Target for this search: a uniaxial stress of 1.1 GPa for In2SbP (R3m), within 0.1 GPa, set by choosing the strain along [1-100] under uniaxial stress. The runs are done with PBE in VASP 6.6.1. For now, the runs are limited to the settings -2.4, -1.2, +1.2 and +2.4 %.

Starting at +2.4 %, the calculation gives 1.4 GPa.

At present the value is too high. Physics tells us that more stretching needs more tensile stress, so -1.2 % comes next. Its result is -0.7 GPa.

The target lies between the results at -1.2 % and +2.4 %, so the next run is at +1.2 %, in between. It gives 0.7 GPa.

The search ends without a setting that meets the tolerance. Results for the neighbouring settings +1.2 % and +2.4 % bracket 1.1 GPa, yet both miss it. Closest is +2.4 %, with 1.4 GPa, and linear interpolation places the target near +1.9 %.